### Finding the biaxial strain in the (010) plane that gives YSc3InN5 (Cm) a set volume per atom

Search over biaxial strain in the (010) plane for YSc3InN5 (Cm): the volume per atom should come to 11.85 Å³ within 0.01 Å³. Calculations: PBEsol, VASP 6.6.1. Calculations can be done at -1.5, -1, -0.5 and 0 % only.

Initial setting 0 % gives 12.11 Å³. Current value: too high. It is known that stretching a crystal usually gives it more volume. This points to -1 % as the next setting, and it gives 11.93 Å³.

The last two points put the target near -1.44 % on a straight line. Run at -1.5 %, the nearest available, gives 11.85 Å³. This is within the tolerance, so the search ends.